The question is at which strain along [100] under uniaxial stress the volume per atom of Nb3VO8 (Pmmm) reaches 11.95 Å³, within 0.01 Å³. I answer it with SevenNet-l3i5 calculations in SevenNet. I can run the calculations only at the following settings: -2.4, -1.6, -0.8 and 0 %.

The first run, at -0.8 %, gives 12.01 Å³. The last run left the value too high. Given that stretching a crystal usually gives it more volume, the next setting should be -1.6 %. With it I get 11.98 Å³.

I estimate the target at about -2.40 % with a straight line through the previous two runs. Running at -2.4 %, the nearest setting, I obtain 11.95 Å³. The result lies within the tolerance. I end the search after three runs.